For NaNbO3 (R-3), the thickness of a film with (10-11) faces is varied until the mean nearest-neighbour distance reaches 1.927 Å within 0.002 Å. All runs use PBEsol in VASP. The workflow accepts 4.4, 8.9, 13.3 and 17.7 Å as settings and no others.

A first calculation at 17.7 Å gives 1.970 Å. With the first run at an end of the range and its value too high, only one direction is left to explore. The workflow continues with 13.3 Å: 1.965 Å. The last step was in the right direction but short of the target. The run at 8.9 Å yields 1.955 Å. The result moved toward the target but fell short, so the next run is at 4.4 Å, further on. It gives 1.928 Å. The target of 1.927 Å is met within the tolerance after four runs.